Using PBE in Quantum ESPRESSO, the maximum zone-centre phonon frequency without LO shift is calculated for one candidate after another, in order to find which of 10 crystals that contain selenium reaches 143.49 cm⁻¹ within 10.00 cm⁻¹.

The values of mean nearest-neighbour distance from earlier calculations are collected in the following table.

| candidate | mean nearest-neighbour distance (Å) |
|---|---|
| Sc2BeP2Se (P-6m2) | 2.3363 |
| Hg2TeSe (P3m1) | 2.7588 |
| NaLiNb2Se6 (R3) | 2.5121 |
| MgSe (rock salt) | 2.7542 |
| Mg2SeS (P3m1) | 2.4993 |
| Mg3Se2S (P3m1) | 2.5274 |
| ZnHgSe2 (P3m1) | 2.5459 |
| BeCdSeS (P3m1) | 2.3099 |
| Zr3Se (P6_322) | 2.5859 |
| MgCdSe2 (P3m1) | 2.6235 |

The choice is guided by earlier results for crystals that contain selenium: where the mean nearest-neighbour distance is larger, the maximum zone-centre phonon frequency without LO shift mostly takes a smaller value.

The first candidate is Zr3Se, whose maximum zone-centre phonon frequency without LO shift comes out as 301.66 cm⁻¹.

Since the value is too high, a candidate with a larger mean nearest-neighbour distance is chosen, namely MgSe (2.7542 Å). The calculation gives 175.60 cm⁻¹.

To lower the result, the search moves to a larger mean nearest-neighbour distance: Hg2TeSe, with 2.7588 Å, gives 147.69 cm⁻¹.

This crystal therefore satisfies the condition, and the search ends after three runs.